### Searching point defects in crystals that contain titanium for a target substitution energy

There are 11 point defects in crystals that contain titanium to choose from. We want one with a substitution energy of -0.66 eV, give or take 0.10 eV. We calculate one candidate at a time with PET-OMat-S in UPET 0.3.1.

The table below lists the change in volume per atom of each candidate. These values come from earlier calculations.

| candidate | crystal structure | defect | change in volume (%) |
|---|---|---|---|
| TiSiC2 | Cm | As-doped, cell of 40 atoms | 3.09 |
| Ti | P6/mmm | Zr-doped, cell of 36 atoms | 1.05 |
| SrCaTi2O6 | I-42m | Bi-doped, cell of 40 atoms | 0.64 |
| HfTi3O8 | Immm | Ta-doped, cell of 36 atoms | 0.92 |
| TiSi2C3 | P3m1 | Zr-doped, cell of 48 atoms | 1.12 |
| TiAlCo4 | F-43m | Pb-doped, cell of 24 atoms | 2.79 |
| BaTiO3 | Amm2 | Y-doped, cell of 40 atoms | -2.09 |
| ZrTi2Pb3O9 | P4mm | Li-doped, cell of 30 atoms | -0.82 |
| TiCo2Sn | Heusler | Pd-doped, cell of 32 atoms | 1.34 |
| Ti2Ga | P6_3/mmc | Zn-doped, cell of 36 atoms | 0.01 |
| Ti4AlSbC2 | P-6m2 | Ga-doped, cell of 32 atoms | -0.13 |

Among point defects in crystals that contain titanium, a larger change in volume per atom mostly goes with a higher substitution energy. This is known from earlier results. It guided my choice.

Our first candidate is Ta-doped HfTi3O8, with a calculated substitution energy of 0.15 eV. That value is too high. We move to a smaller change in volume per atom and take Zn-doped Ti2Ga, whose change in volume per atom is 0.01 %. The result is 0.85 eV. With Zn-doped Ti2Ga, we got further from the target. This does not fit the rule of thumb. The change in volume per atom is only part of the story. The search continues. Since the result is too high, we look for a smaller change in volume per atom. Y-doped BaTiO3 has -2.09 %. Its result is -0.63 eV. That matches the target of -0.66 eV within the tolerance. The search ends with this crystal.